# Finding the biaxial strain in its plane that gives WMoO6 (single layer) a chosen minimum direct gap

I tried to determine the biaxial strain in its plane at which WMoO6 (single layer) reaches a minimum direct gap of 4.06 eV, allowing a deviation of 0.02 eV. All runs were done with HSE06@PBE in GPAW. All structures were taken from an earlier relaxation with PBEsol. Only 0, +0.8, +1.6 and +2.4 % could be used as settings in my runs.

The first calculation was at +0.8 %, and the result was 4.19 eV. Since the result was too high and a single run did not show the direction, I ran a second calculation at +2.4 %, which gave 4.45 eV. A straight line through the last two runs reaches the target at about 0.00 %. The nearest setting I could use was 0 %, and it gave 4.06 eV. Since this lies within the tolerance, I took it as the final result and stopped.

All of the runs from this section are summarised below in the order they were made.

```
strain (%),minimum direct gap (eV)
0.8,4.19
2.4,4.45
0,4.06
```